At what biaxial strain in its plane does the minimum direct gap of WMoO6 (single layer) come to 2.35 eV (within 0.02 eV)? To find out, we ran LDA calculations in SIESTA. All geometries were relaxed with r2SCAN beforehand. Only a fixed set of settings is available for runs, namely -1, 0, +1 and +2 %.

Starting at 0 %, we get 2.19 eV. That is too low, and from one run we cannot tell which way to go, so the second run is at +1 %. It gives 2.35 eV. That lands within the tolerance, so we are done after two runs.